Here is how I found the biaxial strain in the (001) plane at which ZrTiPd2Si4 (Pm) has a strain normal to the plane of −2.15 %, to within 0.20 %. All runs were done with PET-OMat-S in UPET 0.3.1. The settings open to us are -1.5, -0.75, +0.75 and +1.5 %, and no other values can be run.

The first setting was −1.5 %, with a result of 2.35 %. Since the value was too high and a crystal that is stretched in a plane usually gets thinner across it, the sensible next step was +0.75 %. It gave −1.03 %. On a straight line through the previous two points the target falls at about +1.50 %. Taking the nearest setting, +1.5 %, gave −2.07 %. Since this lies within the tolerance, the search was complete after three runs.

Below is the full list of those runs, kept in the order in which they were made.

<table>
<tr><th>strain (%)</th><th>normal strain (%)</th></tr>
<tr><td>−1.5</td><td>2.35</td></tr>
<tr><td>0.75</td><td>−1.03</td></tr>
<tr><td>1.5</td><td>−2.07</td></tr>
</table>